To find an ionisation energy of 5.626 eV within 0.050 eV among 15 single layers, candidates are calculated one at a time with r2SCAN+rVV10 in the unnamed code. Prior to these calculations, the structures were relaxed with PBE+D3(BJ).

From earlier calculations, the candidates have the following band gaps.

| candidate | band gap (eV) |
|---|---|
| HfPt2S6 | 1.497 |
| As2O3 | 4.669 |
| BiSbTe2Se | 1.120 |
| InSe | 2.043 |
| Zr3HfSe8 | 0.684 |
| MnBi2Te4 | 1.016 |
| VClO | 0.166 |
| Ga3SeS2 | 2.672 |
| Ga3Te2Se | 1.878 |
| NiPS3 | 0.811 |
| CaCdI4 | 2.892 |
| TaNbWS6 | 0.205 |
| Sb2Se3 | 1.037 |
| VBrO | 0.207 |
| Re3Se4Cl | 1.318 |

Among single layers, a larger band gap has mostly gone with a higher ionisation energy in earlier results. The choice is guided by this.

The search begins with As2O3, with an ionisation energy of 6.379 eV. A smaller band gap should lower the result, so CaCdI4 (2.892 eV) is calculated next, giving 6.869 eV. The result for CaCdI4 moved away from the target, against the rule of thumb, so the band gap is not all that counts. The search continues. Being too high, the result calls for a smaller band gap. VClO, with 0.166 eV, gives 5.628 eV. This crystal matches the target of 5.626 eV within tolerance and is the one sought, found after three runs.